## Search for a given minimum direct gap among crystals of space group Pm that contain sulfur

The question addressed here is which of 15 crystals of space group Pm that contain sulfur has a minimum direct gap of 1.92 eV, within 0.08 eV. The minimum direct gap is calculated for one candidate at a time with PBE in SIESTA 5.4.2.

The table below lists the volume per atom of every candidate, taken from earlier calculations.

| candidate | volume per atom (Å³) |
|---|---|
| Sr2SeSO6 | 15.433 |
| Ge2SeSO6 | 16.550 |
| Cd4SeS3 | 26.528 |
| Sn2Pb2Te2SeS | 31.386 |
| HgPb3SeS3 | 32.196 |
| Cd3HgSeS3 | 26.735 |
| Zn4SeS3 | 20.803 |
| Zn3PbTeSe2S | 28.230 |
| MgHg3SeS3 | 27.119 |
| Zn3HgSeS3 | 22.252 |
| Mg3HgSeS3 | 25.032 |
| MgCd3SeS3 | 26.451 |
| MgZn3SeS3 | 22.198 |
| Zn3GeTeSe2S | 24.999 |
| MgZn3TeSe2S | 25.589 |

For crystals of space group Pm that contain sulfur, the minimum direct gap has been found in most cases to decrease as the volume per atom increases, which informs the selection of the next candidate.

The first calculation concerns HgPb3SeS3 and yields a minimum direct gap of 1.28 eV.

Since the value falls short of the target, the search turns to a crystal with a smaller volume per atom, namely Zn3PbTeSe2S (28.230 Å³). The result is 1.38 eV.

As the result is too low, Mg3HgSeS3 is chosen next, its volume per atom of 25.032 Å³ being smaller. It produces 1.49 eV.

The value lies below the target. The next candidate is therefore Zn3HgSeS3, with a smaller volume per atom of 22.252 Å³, and its calculation yields 0.81 eV.

For Zn3HgSeS3, the result moved away from the target in spite of the rule of thumb. Evidently the volume per atom is not all that matters, and further candidates are considered. As the result is too low, Sr2SeSO6 is chosen next, its volume per atom of 15.433 Å³ being smaller. It produces 3.50 eV.

According to a straight line through the two most recent results, the target corresponds to a volume per atom of about 19.438 Å³. The candidate closest to this value is Zn4SeS3, with 20.803 Å³, and it produces 1.93 eV.

This crystal is therefore the one sought, and the search concludes.